Finding the biaxial strain in the (001) plane that gives MgAuSb (half-Heusler) a target volume per atom

The task is to find the biaxial strain in the (001) plane at which MgAuSb (half-Heusler) has a volume per atom of 22.192 Å³, to within 0.030 Å³. The volume per atom is calculated with PBEsol in VASP. Only the settings -2, -1, 0, +1 and +2 % are available for the runs, so the answer has to be one of these.

The search begins with a run at 0 %, which gives 22.368 Å³. It is known that stretching a crystal usually gives it more volume. Since the value so far is too high, this points the search toward -1 %, and that setting gives 22.206 Å³. This is within the tolerance of the target, so the search ends here.